## Finding one of the crystals of two elements with the wanted effective hole mass

The question for this part of the work was which of 12 crystals of two elements reaches an effective hole mass of 0.931 mₑ, within 0.050 mₑ. We answered it with TPSS calculations in Quantum ESPRESSO, one candidate after another. The structures used here were relaxed beforehand with PBEsol. As a starting point, the band gap of each candidate, obtained in earlier calculations, is given in the table below.

| candidate | band gap (eV) |
|---|---|
| SiC (zinc blende) | 1.48 |
| CuCl (wurtzite) | 0.86 |
| ZnS (wurtzite) | 2.49 |
| CdS (wurtzite) | 1.42 |
| CuBr (wurtzite) | 0.78 |
| MgS (rock salt) | 3.22 |
| CaF2 (fluorite) | 7.96 |
| BeS (wurtzite) | 3.78 |
| CsI (CsCl type) | 4.30 |
| NaH (rock salt) | 4.22 |
| MgS (wurtzite) | 3.72 |
| BP (zinc blende) | 1.37 |

Since earlier work on crystals of two elements found that a larger band gap usually accompanies a larger effective hole mass, the candidates were chosen with this in mind.

A first calculation, for BeS, yielded an effective hole mass of 0.596 mₑ. That was lower than wanted, so the search continued with CsI, which has a larger band gap at 4.30 eV. Its result was 0.905 mₑ. The target of 0.931 mₑ is therefore met by CsI, with a value of 0.905 mₑ, and two runs were needed to find it.